The goal is a longitudinal speed of sound of 4.37 km/s, within 0.10 km/s, among 8 crystals of space group R-3 that contain germanium. Each candidate is calculated in turn, using MACE-MPA-0 in MACE. Below, each candidate is listed with its volume per atom from earlier calculations.

| candidate | volume per atom (Å³) |
|---|---|
| Ge | 21.60 |
| MgGeS3 | 19.36 |
| Cd2SiGeO6 | 10.13 |
| GePbB2O6 | 11.36 |
| Hg2GePbO6 | 12.96 |
| Cd4SiGeSn2O12 | 11.35 |
| MgGeSe3 | 23.31 |
| ZnGeCl6 | 23.46 |

Among crystals of space group R-3 that contain germanium, a larger volume per atom has mostly gone with a lower longitudinal speed of sound in earlier results, and the search uses this as a guide. A first run on Cd2SiGeO6 yields 6.94 km/s. The value lies above the target. Next is Ge, whose volume per atom of 21.60 Å³ is larger, and it gives 4.39 km/s. Here the search ends, since this is the crystal that was looked for.